Which of the crystals that contain oxygen has the target minimum direct gap?

This search covers 12 crystals that contain oxygen. The goal is a minimum direct gap of 2.75 eV within 0.10 eV, and we calculate candidates one at a time using r2SCAN+D3(BJ)-ATM in the unnamed code. For each candidate, the formation energy from earlier calculations is as follows.

```
candidate            structure  formation energy (eV/atom)
V2O5                       P-1                     -2.4347
TiSiO4                   F-43m                     -3.0757
LuYV2O8                    I-4                     -3.2754
LaCuO2                P6_3/mmc                     -2.4987
LiAuO                   I4/mmm                     -1.0883
TeSeO6                     R-3                     -0.6029
Sr2ZnCu2S2O2            I4/mmm                     -1.7126
H5SeC9ClO                  P-1                     -0.1317
RbTaO3        cubic perovskite                     -2.8689
LuTaSi2O8                I-4m2                     -3.2572
SrHfO3                    Pnma                     -3.6962
HfTiO4                  I4_1md                     -3.5393
```

Among crystals that contain oxygen, a higher formation energy has mostly gone with a smaller minimum direct gap in earlier results. We use that to guide the choice.

We start with LiAuO, which gives a minimum direct gap of 1.99 eV. Too low a value calls for a lower formation energy. The candidate V2O5, with -2.4347 eV/atom, is calculated next and gives 2.34 eV. Below the target. RbTaO3 has a lower formation energy, -2.8689 eV/atom, and gives 3.00 eV. Drawing a straight line through the last two points, the target should sit at a formation energy near -2.7044 eV/atom. The closest remaining candidate is LaCuO2 at -2.4987 eV/atom, which gives 2.76 eV. So this is the one, and no further candidates need checking.